The question is at which biaxial strain in the (0001) plane the strain normal to the plane of MgZnSn2O6 (R3) reaches 1.7 %, within 0.2 %. I answered it with PBEsol calculations in Quantum ESPRESSO 7.5. The set of possible settings is fixed: -2, -1, +1 and +2 %.

A first calculation at +2 % returns -1.6 %. So far the value is too low. The next setting follows from the fact that a crystal that is stretched in a plane usually gets thinner across it, which points to +1 %. Its result is -0.8 %.

A straight line through the last two runs reaches the target at about -2.1 %. The nearest available setting is -2 %, which gives 1.7 %. This is close enough to 1.7 %, and the search ends after three runs.